### Search for the pressure at which SrTi2GeO6 (P4/mmm) reaches a set mean nearest-neighbour distance

At which pressure does the mean nearest-neighbour distance of SrTi2GeO6 (P4/mmm) come to 2.106 Å, within 0.001 Å? I settle this with PET-OMat-S calculations in UPET. The set of settings I can compute is fixed to 0, 2, 4 and 6 GPa, and no other setting can be checked.

At 0 GPa, the first calculation yields 2.113 Å. The result so far is too high. Since pressure usually brings the atoms closer together, I move to 4 GPa, which gives 2.098 Å. Drawing a straight line through the last two runs puts the target at roughly 1.9 GPa. I take 2 GPa, the nearest available, and get 2.105 Å. This is within the tolerance, so I stop here.

Below, the runs described in this protocol are given in the order in which I made them.

```
pressure (GPa)	mean nearest-neighbour distance (Å)
0	2.113
4	2.098
2	2.105
```